### Which of the crystals of space group Cmcm came closest to the wanted volume per atom

Which of 16 crystals of space group Cmcm had a volume per atom of 8.1 Å³, within 0.7 Å³? To find out, we calculated the volume per atom of one candidate at a time, using LDA in the unnamed code.

The table below lists the mean atomic mass of each candidate, which was already known before the search.

| candidate | mean atomic mass (u) |
|---|---|
| Cu | 63.5 |
| YSi | 58.5 |
| Ir | 192.2 |
| Al6Ru | 37.6 |
| Pt | 195.1 |
| ZrSi2 | 49.1 |
| CuI | 95.2 |
| PbSe | 143.1 |
| TiB | 29.3 |
| Ga2O3 | 37.5 |
| B | 10.8 |
| As | 74.9 |
| PbS | 119.6 |
| ScGa | 57.3 |
| Ge | 72.6 |
| Al2O3 | 20.4 |

We used a trend seen in earlier results for crystals of space group Cmcm: those with a higher mean atomic mass mostly had a larger volume per atom. This guided which candidate we picked. The search started with ZrSi2. The calculation gave 16.0 Å³. This was too high, so next we chose a crystal with a lower mean atomic mass: B, whose mean atomic mass is 10.8 u. It gave 8.2 Å³. The value lay within the tolerance, so this crystal was the one, and the search was complete after two runs.